**Crystals that contain zinc: selection of a candidate by bulk modulus**

Calculations with PBEsol, performed in VASP for one candidate at a time, are used to find which of 11 crystals that contain zinc has a bulk modulus of 175 GPa to within 6 GPa. The table below lists the volume per atom of the candidates, taken from earlier calculations.

| candidate | volume per atom (Å³) |
|---|---|
| Mg5ZnS6 (P4/mmm) | 17.106 |
| LiZn2Ru (Heusler) | 13.073 |
| ZnGeN2 (I-42d) | 11.306 |
| Zn2CdHgSe4 (P3m1) | 25.423 |
| Na2Zn2SeC (P4mm) | 17.488 |
| ZnNi2Ge (Heusler) | 11.744 |
| ZnCd2S3 (Imm2) | 22.793 |
| BaSrZnTeO6 (F-43m) | 13.043 |
| ZnCd2Te3 (P3m1) | 32.086 |
| ZnCdRh4O8 (F-43m) | 11.523 |
| TiZnIr2 (P4/mmm) | 13.897 |

Since earlier results for crystals that contain zinc show a lower bulk modulus mostly where the volume per atom is larger, the candidates are chosen with this in view. Starting with ZnGeN2, one obtains a bulk modulus of 182 GPa. This is too high, so a crystal with a larger volume per atom is taken next. The choice is ZnNi2Ge, with a volume per atom of 11.744 Å³, and it gives 175 GPa. It is thus the crystal that was sought, and the search ends here.